Among 13 crystals of space group R3m, the aim was to find one with a minimum direct gap of 3.62 eV, within 0.10 eV. Each candidate was calculated separately with r2SCAN+rVV10 in VASP 6.6.1. For the geometry, structures that had previously been relaxed with PBE were used. The table below gives the mean atomic mass of every candidate, which was known before the search.

```
candidate   mean atomic mass (u)
LaScSb2O6                  52.34
ZnCdO2                     52.45
AlGa4As5                   68.05
AlGa3P4                    45.01
AlInO3                     37.96
Al2GaInN4                  36.82
Zr2Si3Ge5                  62.99
AlGa3InAs5                 72.56
AlGa3InN5                  42.10
ZnSnO2                     54.02
MgScGaO4                   29.00
Ga3Sb2P5                   60.76
AlGa3InP5                  50.58
```

Among crystals of space group R3m, a higher mean atomic mass had mostly come with a smaller minimum direct gap in earlier results, so this trend was followed when picking candidates.

I started with AlGa3InN5, which gave 1.11 eV.

Because the result was too low, the search turned to a lower mean atomic mass. MgScGaO4, with a mean atomic mass of 29.00 u, gave 3.63 eV.

This identified the crystal that had been sought, so no more candidates were checked.